Search among crystals of space group R3 for a target minimum direct gap

Which of 14 crystals of space group R3 has a minimum direct gap of 4.6 eV, within 0.1 eV? The minimum direct gap is calculated with PBE in SIESTA 5.4.2, one candidate at a time. These calculations use geometries relaxed earlier with PBEsol. Candidates with their known mean atomic mass:

| candidate | mean atomic mass (u) |
|---|---|
| ZnCdGe2O6 | 41.9 |
| Hf3Si3N8 | 52.3 |
| ScAlO3 | 24.0 |
| LiTi2BiO6 | 40.8 |
| Al3InO6 | 29.2 |
| Sc3Ga3WO12 | 37.9 |
| ZnCdGePbO6 | 55.4 |
| YAl2GaO6 | 30.9 |
| Ga8AsP7 | 53.1 |
| Na2HfMoO6 | 41.6 |
| KLiTaNbO6 | 41.6 |
| Cd2SiGeO6 | 42.2 |
| NaTaNbAgO6 | 50.1 |
| LuAlGa2O6 | 43.7 |

Guide for the search: among crystals of space group R3, the mean atomic mass and the minimum direct gap have mostly moved in opposite directions in earlier results, a higher mean atomic mass going with a smaller minimum direct gap.

Started with Al3InO6. Its minimum direct gap comes out at 3.8 eV. Since the last result is too low, tried ScAlO3 (a lower mean atomic mass, 24.0 u) and got 4.6 eV. This is the crystal sought (target 4.6 eV). Search stopped after two runs.